This search covers 9 crystals of space group Pm. The target bulk modulus is 173.3 GPa, within 5.0 GPa. Candidates are calculated one after the other with PET-OMat-S in UPET 0.3.1.

For each candidate, earlier calculations provide the mean nearest-neighbour distance. These values are listed below.

```
candidate      mean nearest-neighbour distance (Å)
Ni6PtIrSi8                                   2.316
TiAl2Co2W                                    2.478
Al3Ga4InSbAs7                                2.503
Ti3CoSi4                                     2.445
Al4Ni3Pt                                     2.449
Si8GeC7                                      1.920
ZnHg5Se5S                                    2.614
Ga2In2SbAs3                                  2.567
Al3Ga5C6                                     2.001
```

Among crystals of space group Pm, a larger mean nearest-neighbour distance mostly goes with a lower bulk modulus, according to earlier results. We use this to choose the next candidate.

Start with TiAl2Co2W. The run gives 167.0 GPa. The result is too low. Next is a crystal with a smaller mean nearest-neighbour distance: Al4Ni3Pt, with 2.449 Å. It gives 153.9 GPa. The result of Al4Ni3Pt contradicts the rule of thumb. It lies further from the target. The mean nearest-neighbour distance is not the only factor. The search goes on. Since that is too low, we choose Ni6PtIrSi8, with a smaller mean nearest-neighbour distance of 2.316 Å, and obtain 171.4 GPa. This is the crystal we were looking for. No further candidate is needed.